**Identification of a crystal with a specified band gap among crystals that contain cadmium**

Calculations with PBE+D3(BJ) in CP2K were run one candidate at a time to find which of 13 crystals that contain cadmium gives a band gap of 1.68 eV within 0.07 eV. The geometries used were taken from prior relaxations with r2SCAN.

The mean atomic mass of each candidate was already known and is listed below.

| candidate | structure | mean atomic mass (u) |
|---|---|---|
| MgCd2S3 | Imm2 | 58 |
| Mg2ZnCd2HgTe6 | C2 | 109 |
| Cd3SeS2 | P3m1 | 80 |
| CdP2 | Pna2_1 | 58 |
| MgCd2HgSe4 | Cm | 96 |
| MgCd2HgS4 | Cm | 72 |
| MgCd2Te3 | Imm2 | 105 |
| BaCdPF | P4/nmm | 75 |
| Li4Cd2GeSnS8 | Pm | 44 |
| Cd3As2 | P4_2/nmc | 97 |
| Cd3Hg2Se2S3 | R3m | 99 |
| Zn2CdHg2S5 | Imm2 | 80 |
| Cd2Hg2Te3Se | R3m | 136 |

Earlier results for crystals that contain cadmium showed that those with a higher mean atomic mass mostly had a smaller band gap. This trend was used to choose the next candidate. MgCd2HgS4 was calculated first. Its band gap came out at 1.11 eV. The value was below the target. Li4Cd2GeSnS8 followed, with a lower mean atomic mass of 44 u, and yielded 2.18 eV. The value was above the target. MgCd2S3 followed, with a higher mean atomic mass of 58 u, and yielded 1.68 eV. The requirement was met, and no further crystals were examined.